## Matching a set value of volume per atom in a screen of crystals of two elements

The aim was to identify, among 11 crystals of two elements, a crystal whose volume per atom equals 14.41 Å³ to within 0.50 Å³. Calculations at the PBEsol+D4 level were run with VASP for one candidate at a time.

For all candidates, the mean atomic mass was known beforehand. The values are given below.

| candidate | structure | mean atomic mass (u) |
|---|---|---|
| TiAl | WC type | 37.42 |
| GaAs | wurtzite | 72.32 |
| CaNi2 | cubic Laves | 52.49 |
| SnSe | rock salt | 98.84 |
| HgTe | I-4m2 | 164.09 |
| WGe | rock salt | 128.24 |
| Sn3Se | Cu3Au type | 108.78 |
| MoSi2 | P6_222 | 50.71 |
| TaSi2 | P6_222 | 79.04 |
| TiB2 | P6/mmm | 23.16 |
| CS2 | Cmce | 25.38 |

The selection is guided by earlier results for crystals of two elements, in which a higher mean atomic mass mostly went with a larger volume per atom.

For HgTe, calculated first, the result was 25.94 Å³. A result above the target was obtained, so TaSi2 was selected, having a lower mean atomic mass of 79.04 u. The calculation gave 14.13 Å³. This crystal is therefore the one that was sought, and the search is ended.